Here I determine, with MACE-MPA-0+D3(BJ) calculations in MACE 0.3.16, the share of N replaced by C at which Sc3InN4 (I4/mmm) has a lattice parameter c of 9.02 Å within 0.01 Å. The available settings are 0, 6.25, 12.5 and 25 %, and I have no runs between them.

I start at 25 %, which gives 9.24 Å. At the extreme setting used first, the computed value is too high. The remaining settings lie on a single side, and 6.25 % is taken next. It gives 9.07 Å.

A linear estimate from the last two runs puts the target near 0.7 %, so I run at 0 %, the closest available setting. It gives 9.02 Å. It meets the target of 9.02 Å within the tolerance, so I made no further runs.